# Computational search for a given density in crystals of space group P2/m that contain ruthenium

The density of 10 crystals of space group P2/m that contain ruthenium is computed candidate by candidate at the PBEsol level in VASP 6.6.1 until a value of 13.5 g/cm³ within 0.3 g/cm³ is obtained. The following table gives the mean atomic mass of each candidate, which is known in advance.

```
candidate   mean atomic mass (u)
HfTiRu2O8                     46
HfRu2MoO8                     50
Al6NiCu4Ru                    48
Co2RhRu                       80
NiIrRu2                      113
Ti2RuMo                       73
Al5Ni2Ru3                     56
Co2PdRuSi8                    46
NiPdRu2Si8                    49
Co4PdPt2Ru                   104
```

For crystals of space group P2/m that contain ruthenium, it is known from earlier results that the density is mostly higher where the mean atomic mass is higher. This relation is applied when candidates are chosen.

The first candidate, Al5Ni2Ru3, yields a density of 7.3 g/cm³. Since this result is too low, a crystal with a higher mean atomic mass is selected next: Co4PdPt2Ru, with 104 u, which gives 13.6 g/cm³. This result is within the tolerance, so this crystal was identified as the one sought.